## Finding the share of Li replaced by Ga that gives BaNaLi4Si2 (Pmm2) a chosen lattice parameter a

Aim: find the share of Li replaced by Ga at which BaNaLi4Si2 (Pmm2) has a lattice parameter a of 4.515 Å, within 0.010 Å. Method: PET-MAD-S 1.6, run in UPET 0.3.1. No setting other than 0, 6.25, 12.5 and 25 % can be run.

At 6.25 %, the first calculation gives 4.558 Å. Too high. The direction is not yet known, so a second run is made at 0 %. It gives 4.610 Å. On a linear estimate the target lies at about 11.4 %. The nearest setting that can be used is 12.5 %. It gives 4.514 Å. The result is within the tolerance. The search is complete after three runs.